Using PBEsol in VASP 6.6.1, I searched for the pressure at which Sn (I4_1/amd) has a lattice parameter c of 3.0932 Å, with a tolerance of 0.0040 Å. In practice, runs were possible at the following settings and no others: 0, 1.5, 3 and 4.5 GPa.

Starting at 3 GPa gives a value of 3.1143 Å. It is known that pressure usually shortens the lattice parameters. As the result up to this point was too high, this pointed towards 4.5 GPa, which gave 3.0924 Å. As this falls within the tolerance, no further runs were needed.